Among 11 crystals that contain oxygen, a crystal with a volume per atom of 17.29 Å³, within 0.30 Å³, was sought. The volume per atom was calculated for one candidate at a time with r2SCAN in VASP. For all candidates, the mean atomic mass is already known and is given in the following table.

| candidate | mean atomic mass (u) |
|---|---|
| HfSi3O8 (Pmm2) | 32.56 |
| GdO (P4mm) | 86.62 |
| Zr2O (Pn-3m) | 66.15 |
| PbO2 (P6/mmm) | 79.73 |
| MgO (WC type) | 20.15 |
| Zr3O (P6_3/mmc) | 72.42 |
| FeO (rock salt) | 35.92 |
| ZnO (P6_3/mmc) | 40.69 |
| SiSn3O8 (Cmmm) | 42.68 |
| Mg3SnO (Pm-3m) | 41.52 |
| BiVO4 (I4_1/amd) | 53.99 |

Earlier results for crystals that contain oxygen show that those with a higher mean atomic mass mostly have a larger volume per atom. This trend guided the choice of candidates.

Starting with MgO, the volume per atom comes out as 9.58 Å³.

The result is too low. The next candidate, Zr2O, has a higher mean atomic mass (66.15 u) and gives 18.97 Å³.

The linear estimate from the last two results is a mean atomic mass of about 57.92 u. The closest remaining candidate is BiVO4, with 53.99 u, and it yields 14.35 Å³.

The search was stopped after three runs. According to the results so far and the rule used to select candidates, the sought crystal should have a mean atomic mass in the range 53.99 u to 66.15 u. No untried candidate lies in this range, and the closest value obtained was 18.97 Å³, for Zr2O.